Goal: among 10 single layers that contain sulfur, one with an electron affinity of 5.449 eV, within 0.050 eV. I run r2SCAN in VASP on the candidates one after the other. The structures are not relaxed at this level. I took them from a PBE relaxation done beforehand. I collected the band gap of the candidates from earlier calculations:

\begin{tabular}{lr}
\hline
candidate & band gap (eV) \\
\hline
PtSnS4 & 1.48 \\
ZrHfTiS6 & 1.06 \\
TiSeS & 0.61 \\
HfTiSe3S & 0.24 \\
GeSnS4 & 1.25 \\
Bi4TeS5 & 1.33 \\
NbReWS6 & 1.39 \\
Sb2S3 & 1.40 \\
Pt3Se2S4 & 1.82 \\
Ge4TeSe2S & 1.25 \\
\hline
\end{tabular}

Among single layers that contain sulfur, a larger band gap has mostly gone with a smaller electron affinity in earlier results, so I let that guide the choice.

Starting with Sb2S3, I get an electron affinity of 4.252 eV. That is too low, so next is a crystal with a smaller band gap: TiSeS, at 0.61 eV. It gives 5.769 eV. That is too high, so next is a crystal with a larger band gap: ZrHfTiS6, at 1.06 eV. It gives 5.499 eV. Good enough: this crystal meets the target, and it took three runs.